**Which of the crystals that contain magnesium has the band gap we want**

Here there are 15 crystals that contain magnesium, and the goal is the one whose band gap comes to 2.76 eV, within 0.20 eV. Each candidate is calculated separately with RPBE, using VASP 6.6.1. The crystal structures were relaxed beforehand with PBEsol, and these calculations start from those structures. Each candidate's mean atomic mass is already available, as listed here:

```
candidate	structure	mean atomic mass (u)
Mg3ZnO4	C2/m	25.3
MgAlPO5	P2_1/c	20.3
MgSiN2	I-42d	20.1
Mg2CdAu	Heusler	89.5
MgO	P6_3/mmc	20.2
MgCo6Si5Ge	P-6m2	45.5
Mg2SiGeO6	Cc	24.5
MgTiAu2Ge2	R3m	101.9
Sr2MgB2S6	C2/m	37.6
MgCo6Si4Ge2	P3m1	48.9
MgGeO3	Cmcm	29.0
MgCo6Si6	P6/mmm	42.0
Mg6SeSO4	P-3m1	26.7
MgAu2Sn2Pb	R3m	143.8
MgZn7	P-6m2	60.2
```

What guides the choice is a trend in earlier results for crystals that contain magnesium: where the mean atomic mass is higher, the band gap is mostly smaller.

We start with MgAlPO5, and its band gap comes out as 5.37 eV. The result is too high, so a crystal with a higher mean atomic mass comes next: MgZn7, with a mean atomic mass of 60.2 u. It gives 0.00 eV. The linear estimate from the last two results is a mean atomic mass of about 39.7 u. Of those left, Sr2MgB2S6 is nearest, with 37.6 u, and it comes out at 1.68 eV. Drawing a straight line through the last two points, the target should sit near a mean atomic mass of 23.1 u. The closest remaining candidate is Mg2SiGeO6, at 24.5 u, which gives 3.78 eV. Following a straight line through the last two results lands at a mean atomic mass near 30.9 u. MgGeO3, at 29.0 u, is the nearest remaining match, and it gives 2.90 eV. With that result, close to 2.76 eV, this crystal is the one the search was looking for.